Among 12 crystals of space group Pm-3m, one with a transverse speed of sound of 5.460 km/s, within 0.100 km/s, was to be found. Candidates were calculated one at a time with PET-OMat-S in UPET 0.3.1. Earlier calculations have already provided the mean nearest-neighbour distance of every candidate. These values are listed here:

```
candidate,mean nearest-neighbour distance (Å)
La3MnBr3,3.0337
Sc4AsP3,2.6819
La3InB,2.8864
Cd4Te3S,3.0010
Ni3RuSi8,2.3658
Al3RhN,2.1396
BaB6,1.9515
Ti4CN3,2.1362
NbCo2Ag,2.5738
CdIr3N,2.2472
TlMo3N,2.2708
ZnCo3N,2.0271
```

For crystals of space group Pm-3m, a larger mean nearest-neighbour distance has been found in earlier results to go mostly with a lower transverse speed of sound. The choice was guided by this.

1. The first calculation was done for Al3RhN and gave a transverse speed of sound of 2.946 km/s.
2. To bring the result up, BaB6 was taken next, as its mean nearest-neighbour distance of 1.9515 Å is smaller. It gave 5.417 km/s.

This crystal is therefore the one that was looked for, and the search was ended there.